### Finding the biaxial strain in the (11-20) plane at which TiCo6Ge6 (P6/mmm) reaches a target volume per atom

This search varies the biaxial strain in the (11-20) plane for TiCo6Ge6 (P6/mmm) until its volume per atom comes within 0.1 Å³ of 12.2 Å³. Each run uses PBEsol in GPAW. Runs are possible only at -2, -1, 0, +1 and +2 %.

A run at 0 % opens the search with 12.5 Å³. With the value too high, the search turns to -2 %, because stretching a crystal usually gives it more volume. The run gives 12.2 Å³. The result is close enough to the target of 12.2 Å³. The search stops here.